The aim is to set the biaxial strain in the (0001) plane so that HfSn2 (P6_222) reaches a density of 9.75 g/cm³, to within 0.03 g/cm³. Calculations with PBE in CP2K 2026.2 are used for this. We can only run the calculations at -1.2, 0, +1.2 and +2.4 %.

A first calculation at 0 % gives 9.93 g/cm³. The current value is too high. It is known that stretching a crystal usually lowers its density. This points towards +1.2 %, which gives 9.73 g/cm³. This is within the tolerance, so the search ends.